### Screening crystals of four elements for a target mean nearest-neighbour distance

Among 13 crystals of four elements, we look for one whose mean nearest-neighbour distance equals 2.168 Å, within 0.030 Å, calculating one candidate after another with PBEsol in VASP. The table below lists the known mean atomic mass for every candidate.

```
candidate           mean atomic mass (u)
AlGa3TlN5 (R3m)                    51.06
ScAl3B2N6 (P1)                     19.30
AlPb2PS6 (Fm-3m)                   66.47
Y2NiSnO6 (P4/mmm)                  45.12
Mg3Zn3Ga4N8 (C2)                   36.67
Nb2VMoS8 (Pm)                      49.10
KP2HO6 (R32)                       19.80
Al4CoNi2Ru (Pmmm)                  48.16
Al2Ga3Sb3N2 (Cm)                   65.64
CaHf2ZnO6 (P4/mmm)                 55.84
V2NiPt5Si8 (Pm)                    85.04
YSc3Ni4Bi4 (P-43m)                107.87
AlIn2P2N (Imm2)                    55.43
```

Earlier results for crystals of four elements show that those with a higher mean atomic mass mostly have a larger mean nearest-neighbour distance. This guides the choice of the next candidate. First, we calculate Mg3Zn3Ga4N8 and obtain 1.978 Å. The result lies below the target. We move to a higher mean atomic mass and take AlGa3TlN5 (51.06 u), which yields 1.950 Å. For AlGa3TlN5, the rule of thumb fails: the result moves away from the target. The mean atomic mass is therefore only a rough guide, and we keep searching. To bring the result up toward the target, we choose a higher mean atomic mass: AlPb2PS6 with 66.47 u, giving 2.466 Å. A straight line through the last two results puts the target at a mean atomic mass of about 57.57 u. Of the remaining candidates, CaHf2ZnO6 comes nearest (55.84 u) and gives 2.186 Å. This meets the target of 2.168 Å, and the search stops after four runs.